The biaxial strain in the (0001) plane is sought at which TiMnO3 (R3c) has a mean nearest-neighbour distance of 1.9567 Å, with a tolerance of 0.0010 Å. Calculations with rigid-ion Morse in LAMMPS decide the question. Runs can be performed at -2.4, -1.6, -0.8 and 0 %, and at no other setting.

A first calculation at -2.4 % returns 1.9494 Å.

The current result is too low, and stretching a crystal usually moves its atoms apart. The search therefore moves to -1.6 %. Result: 1.9574 Å.

The deviation from 1.9567 Å is within the tolerance. The search is complete after two runs.

An interpolation between the runs puts the setting that gives exactly 1.9567 Å near -1.670 %.